I used PBE0@PBE in GPAW 26.7.0 to find which of 12 films with (11-20) faces reaches an electron affinity of 3.5 eV. The tolerance was 0.1 eV, and each run covered one candidate. The structures were not relaxed with the method used here. That step was done with PBEsol.

Earlier calculations give the band gap of each candidate. Here they are:

```
candidate          crystal structure   film  band gap (eV)
ZnCdSeS(11-20)                  P3m1  4.0 Å           4.27
BeCdSeS(11-20)                   R3m  5.8 Å           3.90
AlInAs2(11-20)                   R3m  6.2 Å           1.57
InAlN2(11-20)                   P3m1  6.6 Å           2.87
MgZnTe2(11-20)                   R3m  4.4 Å           4.13
Mg2Zn2SeS3(11-20)               P3m1  9.8 Å           4.30
MgGeN2(11-20)                   P3m1  9.6 Å           2.78
MgZnO2(11-20)                   R-3m  4.5 Å           2.66
AlGaSbP(11-20)                   R3m  4.1 Å           3.01
Be2CdHgS4(11-20)                P3m1  7.5 Å           3.51
AlGa2N3(11-20)                  P3m1  4.7 Å           3.30
LiInO2(11-20)                   R-3m  9.5 Å           3.86
```

Earlier results tell us something about films with (11-20) faces. When the band gap is larger, the electron affinity is mostly smaller. I relied on that. Mg2Zn2SeS3(11-20) came first. Its electron affinity is 2.7 eV. Too low, so I picked AlGaSbP(11-20), whose band gap is smaller at 3.01 eV. Its result is 3.1 eV. From the last two runs, a linear estimate gives a band gap of roughly 1.72 eV. AlInAs2(11-20) has 1.57 eV, the nearest of those left. The result is 4.3 eV. The last two results, on a straight line, reach the target at a band gap near 2.53 eV. Among the candidates left, MgZnO2(11-20) is nearest with 2.66 eV. It comes out at 3.5 eV. That settles it, after four runs in total.